This report tracks a search: we vary the biaxial strain in the (001) plane for Si5GeN8 (Pm) until its minimum direct gap reaches 4.051 eV within 0.020 eV, calculating with PBEsol in GPAW. At present the workflow accepts just the settings -2, -1, 0, +1 and +2 %.

Our first run uses 0 % and returns 4.175 eV. Too high so far. To learn which way to go, we add a run at +1 %, which gives 4.061 eV. That meets the tolerance, and the search for 4.051 eV ends here.